## Searching crystals that contain sulfur for a given minimum direct gap

Our goal is to find, among 13 crystals that contain sulfur, a crystal with a minimum direct gap of 1.0 eV, to within 0.1 eV. The minimum direct gap is calculated with r2SCAN in the unnamed code, one candidate at a time.

We start from what earlier calculations tell us about the formation energy of each candidate:

```
candidate   structure  formation energy (eV/atom)
CdHg2SeS2      Cmc2_1                       -0.42
In2AgAuS4         I-4                       -0.50
Zn5Cd2Te6S        R3m                       -0.56
MgS2         P6_3/mmc                       -1.02
LiGaSnS4          I-4                       -0.88
Cd4PbS5          C2/m                       -0.73
La4CdS6O       P6_3mc                       -2.43
Cd6TeSe2S3         Cm                       -0.74
NbCu3S4         I-42m                       -0.68
Mg3TeS2          P3m1                       -1.40
MgGaInS4          R3m                       -0.96
Mg2Hg2SeS3        R3m                       -0.90
MgCdS2          I-42d                       -1.25
```

We can use a trend from earlier results: among crystals that contain sulfur, when the formation energy goes up, the minimum direct gap mostly goes down. So when the minimum direct gap should be smaller, we pick a candidate whose formation energy is higher.

Our first choice is Mg3TeS2, and we get 1.9 eV. The result exceeds the target. The next choice, Mg2Hg2SeS3, has a higher formation energy of -0.90 eV/atom and gives 1.0 eV. That settles it: this is the crystal we were looking for, found after two runs.